Target: an ionisation energy of 8.0 eV, within 0.2 eV. Candidates: 11 single layers that contain oxygen. Method: PBEsol in Quantum ESPRESSO 7.5, one candidate at a time. For each candidate, the mean nearest-neighbour distance is known from earlier calculations. The table shows these values.

\begin{tabular}{lr}
\hline
candidate & mean nearest-neighbour distance (Å) \\
\hline
In2Cd2O5 & 2.23 \\
LiBrO4 & 1.71 \\
Na2O & 2.28 \\
MgTiO3 & 1.90 \\
WMoO4 & 2.02 \\
CrIO & 2.20 \\
LiClO4 & 1.55 \\
LaClO & 2.61 \\
K2O & 2.60 \\
NiPtO4 & 1.90 \\
CdMoTeO6 & 1.87 \\
\hline
\end{tabular}

Among single layers that contain oxygen, a larger mean nearest-neighbour distance mostly goes with a lower ionisation energy. Earlier results show this, and the search uses it.

1. The search begins with WMoO4, which gives 6.5 eV.
2. Too low. We pick a candidate with a smaller mean nearest-neighbour distance, CdMoTeO6 (1.87 Å). The result is 8.0 eV.

This is the crystal the search looked for.